Using HSE06 in VASP, I calculate the minimum direct gap of one candidate at a time, looking among 10 crystals of space group R-3 for a value of 5.68 eV within 0.20 eV. All calculations start from structures relaxed with r2SCAN.

For guidance, here is the mean atomic mass of each candidate, known beforehand.

| candidate | mean atomic mass (u) |
|---|---|
| Al3GaO6 | 24.7 |
| KNbO3 | 36.0 |
| KAlC2O6 | 18.6 |
| Si | 28.1 |
| CsAlC2O6 | 28.0 |
| LiNbO3 | 29.6 |
| Li3SbS3 | 34.1 |
| La2NiHgO6 | 63.3 |
| LuScB2S6 | 43.4 |
| RbAlC2O6 | 23.2 |

Earlier results for crystals of space group R-3 show that those with a higher mean atomic mass mostly have a smaller minimum direct gap. I use this to guide the choice.

Starting with Li3SbS3, I obtain 3.05 eV. Too low. I pick KAlC2O6, with a lower mean atomic mass of 18.6 u, and get 7.07 eV. Fitting a straight line to the last two results gives a mean atomic mass of about 24.0 u. The nearest candidate left is Al3GaO6, at 24.7 u, which gives 6.88 eV. The result is above the target. Next is LiNbO3, whose mean atomic mass is higher at 29.6 u. It gives 5.51 eV. The result is close enough to 5.68 eV. I take this crystal as the answer.